### Selection from crystals that contain lanthanum by mean nearest-neighbour distance

We search 11 crystals that contain lanthanum for one with a mean nearest-neighbour distance of 2.0483 Å to within 0.0300 Å, computing each candidate in turn with PBEsol in VASP 6.6.1. Each candidate's mean atomic mass, known in advance, is given in the table.

```
candidate,mean atomic mass (u)
RbLaSi4 (Pmmm),56
La2AuIrSi2 (Imm2),121
La2TiFeO6 (R-3),48
LaNi2Si2 (Fmmm),62
NaLaSO (P4/nmm),52
La3Zn2Ag (P-3m1),109
LaLuCO (R3m),85
La2AgSi2Pb (Imm2),108
LaLuAl2O6 (P-3m1),46
LaIO (P4/nmm),94
LaZnSn (Ima2),108
```

Among crystals that contain lanthanum, previous calculations indicate that those with a higher mean atomic mass tend to have a larger mean nearest-neighbour distance. The search uses this trend.

The first candidate is LaLuCO, with a mean nearest-neighbour distance of 2.4535 Å. The value is too high. Next comes NaLaSO, with a lower mean atomic mass of 52 u, giving 2.5436 Å. The rule of thumb fails for NaLaSO, whose result moved away from the target. The mean atomic mass alone does not decide the outcome. Since the value lies above the target, we choose LaLuAl2O6, a crystal with a lower mean atomic mass (46 u). It returns 1.9409 Å. A linear estimate from the last two results places the target near a mean atomic mass of 47 u. The closest remaining candidate, La2TiFeO6 at 48 u, yields 2.0516 Å. This crystal meets the target of 2.0483 Å within the tolerance, so the search stops here.